To find which of 14 crystals of space group F-43m has a static permittivity of 37.62 within 1.00, I calculated the static permittivity for one candidate at a time with PBEsol in VASP 6.6.1. Previous calculations have already provided the band gap of all candidates, as shown here:

| candidate | band gap (eV) |
|---|---|
| MgAl4CdO8 | 3.6 |
| MgZrAlIr | 1.0 |
| Si5CN8 | 2.0 |
| BaSrTiSnO6 | 3.1 |
| HfSi4GeN8 | 3.0 |
| BeMoO4 | 4.0 |
| CaLaTiAlO6 | 2.9 |
| SiGe6O8 | 2.3 |
| SiSn6O8 | 1.3 |
| BaNaCeAsO6 | 1.7 |
| SrTaSbO6 | 2.9 |
| Si5PbN8 | 2.3 |
| CaMgAl4O8 | 4.4 |
| Na4WMoO8 | 4.5 |

What helps in picking candidates is that, for crystals of space group F-43m, earlier results mostly pair a larger band gap with a lower static permittivity.

For SrTaSbO6, the first one tried, the static permittivity is 24.41.

To bring the value up, the next candidate needs a smaller band gap. That is SiGe6O8, with 2.3 eV, which gives 12.33.

The result for SiGe6O8 moved away from the target. The band gap is a guide here, not the whole story. To bring the value up, the next candidate needs a smaller band gap. That is MgZrAlIr, with 1.0 eV, which gives 37.23.

So this crystal is the one, found after three runs.